# Which share of Al replaced by Ga gives AlInAs2 (P-4m2) the wanted volume per atom

At which share of Al replaced by Ga does AlInAs2 (P-4m2) reach a volume per atom of 26.516 Å³, to within 0.020 Å³? This is settled by PET-OMat-S calculations run in UPET. We can run at 0, 25, 50, 75 and 100 %, with nothing in between.

Run 1, at 0 %, comes out at 26.367 Å³. Undershoot on run one, taken at the limit of the settings. Moving inward to 25 %, the value is 26.443 Å³.

Fitting a straight line to the last pair of runs points to about 49 %. At 50 %, the nearest setting on offer, the result is 26.524 Å³. That is within tolerance, so the search stops here.